Tuning the mean nearest-neighbour distance of SiGe4Pb3 (P-43m) by share of Pb replaced by Ta

Task: find the share of Pb replaced by Ta at which SiGe4Pb3 (P-43m) has a mean nearest-neighbour distance of 2.59 Å (tolerance 0.01 Å). Calculations are run with PBE in the unnamed plane-wave code. Only the settings 0, 33.3, 66.7 and 100 % are available for calculation.

Run 1, at 33.3 %: 2.54 Å. Result too low. A second setting, 66.7 %, is tested to fix the direction. It gives 2.52 Å. Wrong direction. A run on the other side, at 0 %, gives 2.60 Å. The value is within the tolerance, and the search was stopped here, after three runs. Interpolation between the runs puts the exact value of 2.59 Å at about 5.6 %.